**Finding the pressure that gives CaHfAl2O6 (Imm2) a chosen lattice parameter b**

At which pressure does the lattice parameter b of CaHfAl2O6 (Imm2) come to 7.4225 Å, within 0.0100 Å? I answered this with calculations using PBE in VASP. Only 0, 4, 8 and 12 GPa can be used as settings.

Starting at 12 GPa, I obtain 7.2928 Å.
I found the value to be too low. As pressure usually shortens the lattice parameters, the next setting to try was 8 GPa, and it gave 7.3517 Å.
Drawing a straight line through the two most recent results puts the target at roughly 3.2 GPa. The nearest setting I can use is 4 GPa. It gives 7.4181 Å.
That is close enough to the target of 7.4225 Å, and no further runs were needed.